Which of 8 films that contain bismuth has a work function of 3.8 eV, within 0.1 eV? The work function is calculated with PBEsol in VASP 6.6.1, one candidate at a time.

Earlier calculations give the mean nearest-neighbour distance of each candidate. The table lists these values.

| candidate | crystal structure | film | mean nearest-neighbour distance (Å) |
|---|---|---|---|
| Ni2AuBi(110) | Heusler | 4.4 Å | 2.5777 |
| KNa2Bi3(110) | – | 14 Å, K at the surface | 3.2632 |
| Ni3Bi4(001) | C2/m | 10.9 Å | 2.6004 |
| PbBi(010) | P2_1/m | 4.5 Å | 3.1295 |
| Ca3Cd15Bi2(111) | – | 13 Å, Bi at the surface | 3.0769 |
| Lu2BiP(11-20) | R-3m | 8.0 Å | 2.7497 |
| FeBiI(100) | Pmn2_1 | 3.7 Å | 2.4998 |
| La2BiSb(11-20) | R-3m | 9.2 Å | 3.1505 |

Among films that contain bismuth, earlier results link a larger mean nearest-neighbour distance to a smaller work function in most cases. This guides the search. We start with Ni2AuBi(110). The calculated work function is 4.5 eV. The value exceeds the target. A larger mean nearest-neighbour distance is called for. Ca3Cd15Bi2(111) has 3.0769 Å and gives 3.9 eV. The crystal matches the target within the tolerance. The search ends.